The aim is to find which of 10 crystals that contain phosphorus has a volume per atom of 15.5 Å³ to within 0.3 Å³. Candidates are taken one at a time and calculated with PET-OMAD-S+D3(BJ) in UPET 0.3.1.

Each candidate's mean atomic mass is already available and is shown in the table.

| candidate | structure | mean atomic mass (u) |
|---|---|---|
| BPO4 | I-4 | 17.63 |
| Ca3Ag3AsP2 | P-62m | 64.52 |
| AlGa7As5P3 | Cm | 61.41 |
| LiZnP | half-Heusler | 34.43 |
| Al5AsP4 | I-4 | 33.37 |
| Li2Zn2AsP | P-4m2 | 41.76 |
| Ga4In4AsP7 | Pm | 64.37 |
| Ga2SbP | P-4m2 | 73.05 |
| Ga2InP3 | P3m1 | 57.86 |
| Mg3AsP | Cmme | 35.76 |

Earlier results for crystals that contain phosphorus show that those with a higher mean atomic mass mostly also have a larger volume per atom. We used this to guide the choice of candidates.

We start with BPO4, which gives 10.4 Å³. Since the value is too low, the next choice is Li2Zn2AsP, with a higher mean atomic mass of 41.76 u. Its result is 15.3 Å³. This crystal is the one the search was after. Finding it took two runs in total.